For WSe2 (P6_3/mmc), the uniaxial strain along z was sought at which the volume per atom equals 18.57 Å³ to within 0.03 Å³, using the unnamed plane-wave code with PBEsol. No settings other than -3, -2.4, -1.8, -1.2, -0.6 and 0 % are accessible in the calculations.

At 0 %, the first calculation yielded 18.70 Å³.

As the result is too high and stretching a crystal usually gives it more volume, the search was moved accordingly. With -1.8 %, 18.36 Å³ was obtained.

A linear estimate from the last two results places the target near -0.69 %. The closest available setting is -0.6 %, which gave 18.58 Å³.

This is within the tolerance of the target, and the search was ended after three runs.

The runs are summarised below in chronological order.

| strain (%) | volume per atom (Å³) |
|---|---|
| 0 | 18.70 |
| -1.8 | 18.36 |
| -0.6 | 18.58 |